Finding the biaxial strain in the (110) plane that gives VO2 (rutile) its target volume per atom

The question for VO2 (rutile) is at which biaxial strain in the (110) plane its volume per atom reaches 9.613 Å³, within 0.020 Å³. We answer it with HSE06 calculations in the unnamed plane-wave code. The settings available for runs are -0.75, 0, +0.75 and +1.5 %, and only those.

We start at 0 % and get 9.722 Å³.

So far the result is too high. We know that stretching a crystal usually gives it more volume, so that points to −0.75 % as the next setting. It gives 9.600 Å³.

Good enough: it is inside the tolerance band around 9.613 Å³, so no further runs are needed.